Question: at which biaxial strain in the (0001) plane does the mean nearest-neighbour distance of Al5InN6 (P31m) reach 1.9321 Å, within 0.0020 Å? We answer it with calculations using PBE in the unnamed code. The available settings are -3, -1.5, 0, +1.5 and +3 %. There are no runs at any other setting.

At 0 %, the result is 1.9204 Å.

We know that stretching a crystal usually moves its atoms apart. With the current value too low, that points to +1.5 %, and the run there gives 1.9318 Å. 1.9318 Å at +1.5 %: on target. In total, two runs.